The question for this entry: at which share of As replaced by P does the volume per atom of ScAs (rock salt) reach 20.65 Å³, within 0.09 Å³? We answer it with r2SCAN calculations in VASP 6.6.1. Calculations can be done at 0, 25, 50, 75 and 100 %, and at no other setting.

At 50 % the result is 19.74 Å³.
We are below the target and do not yet know which way to move. So the next run is at 100 %, which gives 18.87 Å³.
The value moved away from the target, so we switch sides and run at 25 %. The result is 20.17 Å³.
Going further in the same direction, we run at 0 % and obtain 20.59 Å³.
This is close enough to the target of 20.65 Å³, and the search stops after four runs.